The in-plane stress of Mn3Al (I4/mmm) is to be brought to 1.9 GPa, within 0.2 GPa, by adjusting the biaxial strain in the (001) plane. All runs use optB86b-vdW in VASP. The admissible settings are limited to -2, -1, +1 and +2 %.

At −2 %, the initial calculation yields −2.5 GPa.

At this stage the result is too low. It is known that more stretching needs more tensile stress. The search therefore moves to −1 %, where the value is −1.2 GPa.

A straight line through the last two runs reaches the target at about +1.4 %. The nearest available setting, +1 %, gives 1.1 GPa.

A linear estimate from the last two results places the target near +1.7 %. At +2 %, the closest setting available, the value is 2.0 GPa.

The value is sufficiently close to the target of 1.9 GPa, and the search is complete after four runs.